Searching films with (11-20) faces that contain arsenic for a target minimum direct gap

Which of 11 films with (11-20) faces that contain arsenic has a minimum direct gap of 2.206 eV, within 0.040 eV? The minimum direct gap is calculated for one candidate at a time. The calculations use r2SCAN in VASP. The table below shows the mean nearest-neighbour distance for each candidate. These values come from earlier calculations.

```
candidate          crystal structure    film  mean nearest-neighbour distance (Å)
GaIn2Sb2As(11-20)               P3m1   4.4 Å                               2.6121
GaInAs2(11-20)                   R3m   4.2 Å                               2.4510
In2SbAs(11-20)                  P3m1   8.9 Å                               2.6728
Al2GaAsP2(11-20)                P3m1   7.8 Å                               2.3471
LuZnCuAs2(11-20)                P3m1   4.0 Å                               2.4794
RbAsF6(11-20)                    R-3   7.6 Å                               1.8900
SbAs(11-20)                      R3m   6.1 Å                               2.5632
AlGaSbAs(11-20)                 P3m1   8.4 Å                               2.4796
MgBe2As2(11-20)                P-3m1   3.8 Å                               2.2908
In2AsP(11-20)                    R3m  10.6 Å                               2.5707
In3AsP2(11-20)                  P3m1   8.4 Å                               2.5459
```

Among films with (11-20) faces that contain arsenic, a larger mean nearest-neighbour distance mostly goes with a smaller minimum direct gap. Earlier results show this. We use it to pick the next candidate.

The search begins with GaIn2Sb2As(11-20). The minimum direct gap is 1.696 eV. That is too low. So the next crystal should have a smaller mean nearest-neighbour distance. The choice is In3AsP2(11-20), with a mean nearest-neighbour distance of 2.5459 Å. It gives 1.458 eV. Against the rule of thumb, In3AsP2(11-20) moved the result away from the target. The mean nearest-neighbour distance is not the only factor. The search continues. Since the result is below the target, the next candidate has a smaller mean nearest-neighbour distance. The choice is GaInAs2(11-20) (2.4510 Å), which gives 2.067 eV. This lies below the target. A smaller mean nearest-neighbour distance should help. MgBe2As2(11-20) is taken next, with a mean nearest-neighbour distance of 2.2908 Å. The result is 2.228 eV. The search ends here. This crystal is the one sought.